We have 12 films that contain potassium. We want one with an electron affinity of 1.41 eV, give or take 0.10 eV. Each candidate is calculated separately with PBEsol in Quantum ESPRESSO.

Earlier calculations give the band gap of each candidate. The table below lists these values.

| candidate | crystal structure | film | band gap (eV) |
|---|---|---|---|
| KCaCO3F(11-20) | P-6m2 | 5.1 Å | 4.1 |
| Rb2KI3(001) | – | 10 Å, Rb at the surface | 4.0 |
| KInTe2(101) | I4/mcm | 11.1 Å | 1.2 |
| KAuCl2(001) | – | 12 Å, Au at the surface | 0.7 |
| KAgO2(010) | P2_1/c | 3.7 Å | 1.3 |
| K2HgO2(100) | I4/mmm | 7.8 Å | 1.4 |
| KSbO3(11-20) | R-3 | 8.1 Å | 2.3 |
| KLaTi2O6(100) | I-42m | 10.9 Å | 2.4 |
| Rb2K3Cl5(010) | C2/m | 10.7 Å | 4.3 |
| KCSN(010) | Pbcm | 6.6 Å | 4.3 |
| K2Ge2Pb2O7(10-10) | P-3 | 15.0 Å | 2.5 |
| K2Tl3I5(110) | – | 15 Å, K at the surface | 1.8 |

Here is a useful pattern from earlier results. Among films that contain potassium, the electron affinity is mostly smaller when the band gap is larger. This guides the search.

First we calculate K2Tl3I5(110). The result is 3.15 eV. The target is lower than this. We move to a crystal with a larger band gap. That is Rb2KI3(001), at 4.0 eV. The result is 1.49 eV. This crystal is the one we wanted. The search ends after two runs.